### Adjusting the pressure to reach a set maximum atomic spin moment in CrAgTeSe (R3m)

At which pressure does the maximum atomic spin moment of CrAgTeSe (R3m) come to 2.879 μB, within 0.010 μB? This was determined from PBEsol calculations performed in GPAW. Runs are available at 0, 2, 4 and 8 GPa and at no other settings.

An initial calculation at 8 GPa returned 2.665 μB.

The result at the limiting setting was too low, which left a single direction open for the search. The value obtained with 2 GPa was 2.878 μB. With this value inside the tolerance, the search was concluded.